**Choice of strain along [0001] under uniaxial stress for a target minimum direct gap of GaInP2 (P3m1)**

We search for the strain along [0001] under uniaxial stress that brings the minimum direct gap of GaInP2 (P3m1) to 2.292 eV, within 0.010 eV, using PBE0@PBE calculations in GPAW 26.7.0. The calculations use structures relaxed with LDA. Only the settings -1.6, -0.8, 0, +0.8 and +1.6 % are accessible to the calculations.

At 0 %, the first run yields 2.172 eV.

Too low, and the direction is not yet known. A probe at -0.8 % gives 2.107 eV.

A straight line through the last two runs reaches the target at about +1.48 %. The nearest available setting, +1.6 %, gives 2.298 eV.

The result meets the target of 2.292 eV within tolerance, so the search stops here, after three runs.